The bulk modulus of crystals of the CsCl type: locating a match

Which of 11 crystals of the CsCl type has a bulk modulus of 125 GPa, within 6 GPa? We calculate the bulk modulus one candidate at a time with PBEsol in the unnamed code. Earlier calculations give the shortest interatomic distance of each candidate, as the following table lists.

```
candidate  shortest distance (Å)
TiRu                        2.64
ScAg                        2.93
YCu                         2.97
ScCu                        2.78
ScPd                        2.83
ScAu                        2.91
ZrRu                        2.80
HfOs                        2.79
TiOs                        2.65
AlRh                        2.57
TiCo                        2.55
```

To choose candidates, we use a trend from earlier results: among crystals of the CsCl type, a larger shortest interatomic distance mostly comes with a lower bulk modulus. The first candidate is TiRu, and its bulk modulus comes out as 235 GPa. Too high, so we turn to a larger shortest interatomic distance and pick ScAu (2.91 Å). The result is 117 GPa. Since the value is too low, we choose ZrRu, with a smaller shortest interatomic distance of 2.80 Å, and obtain 199 GPa. The result exceeds the target. Next comes ScPd, whose shortest interatomic distance is larger at 2.83 Å, and it yields 124 GPa. The result satisfies the target 125 GPa, so the search ends here. It takes four runs.